### Control of the band gap of GaIn3P4 (P-43m) by strain along [110] under uniaxial stress

Calculations with G0W0@PBE in VASP 6.6.1 were used to find the strain along [110] under uniaxial stress at which GaIn3P4 (P-43m) has a band gap of 1.380 eV, within 0.007 eV. The crystal structures had been relaxed beforehand with a different method, PBEsol. Calculations are available only at -3.6, -2.4, -1.2 and 0 %.

A first calculation at −2.4 % yielded 1.303 eV.

The result fell short of the target. A second run at −3.6 % was needed to see which way to move, and it gave 1.242 eV.

Drawing a straight line through the last two results gives about −0.9 % for the target. The closest setting available, −1.2 %, gave 1.348 eV.

From the last two runs, a linear estimate puts the target at about −0.5 %. The run at the nearest setting, 0 %, yielded 1.377 eV.

This lies within the tolerance of the target value. No further runs are needed.

The following table summarizes every run in the sequence in which it was carried out.

\begin{tabular}{lr}
\hline
strain (\%) & band gap (eV) \\
\hline
-2.4 & 1.303 \\
-3.6 & 1.242 \\
-1.2 & 1.348 \\
0 & 1.377 \\
\hline
\end{tabular}